**Biaxial strain in the (0001) plane as a control on the volume per atom of MoTeSe (P6_3mc)**

We search for the biaxial strain in the (0001) plane that brings the volume per atom of MoTeSe (P6_3mc) to 21.810 Å³ within 0.030 Å³, using PBE+D3(BJ) in VASP. Runs are available at -1, -0.5, 0, +0.5 and +1 % and at no other setting.

A first calculation at +1 % gives 22.138 Å³. With the value too high, the study turns to the side that the physics favours, because stretching a crystal usually gives it more volume. It runs +0.5 % and obtains 21.965 Å³. A straight line through the last two runs reaches the target at about +0.05 %. The nearest available setting, 0 %, gives 21.795 Å³. This is within the tolerance, so the search ends.

We collect all runs in the following table, in the order in which they are made.

```
strain (%)  volume per atom (Å³)
1                         22.138
0.5                       21.965
0                         21.795
```